Which of the crystals of three elements has the wanted transverse speed of sound

I search 16 crystals of three elements for a transverse speed of sound of 2.8 km/s, within 0.1 km/s. Each candidate gets its own PET-OMat-S calculation in UPET 0.3.1.

From earlier calculations, the candidates have the following values of mean nearest-neighbour distance.

```
candidate,mean nearest-neighbour distance (Å)
Mg2SeS (P-4m2),2.510
Ca2ZnPt (Amm2),2.830
Cu2SnSb (P-6m2),2.631
WMo2N3 (P6_3/mmc),2.178
Co2PdPt (Pmmm),2.644
FeCoPd (Imm2),2.494
ThAl8Ni4 (I4/mmm),2.607
CoCuPt2 (P-6m2),2.645
YVAl6 (I4mm),2.767
Ta2VC3 (Immm),2.177
AlNiCu2 (Cmmm),2.547
Co4Ni3Cu5 (Pmm2),2.476
TiFePd (Imma),2.586
W5Mo3N8 (C2/m),2.174
Sc5In2N7 (I-4m2),2.126
Mn2NiO3 (P-3m1),2.195
```

The choice follows a trend from earlier results for crystals of three elements: a larger mean nearest-neighbour distance mostly comes with a lower transverse speed of sound.

I start with Mn2NiO3, which gives 3.7 km/s. That is too high, so I take a crystal with a larger mean nearest-neighbour distance next: Co4Ni3Cu5, whose mean nearest-neighbour distance is 2.476 Å. It gives 2.7 km/s. This meets the target 2.8 km/s within the tolerance, and the search ends with this crystal.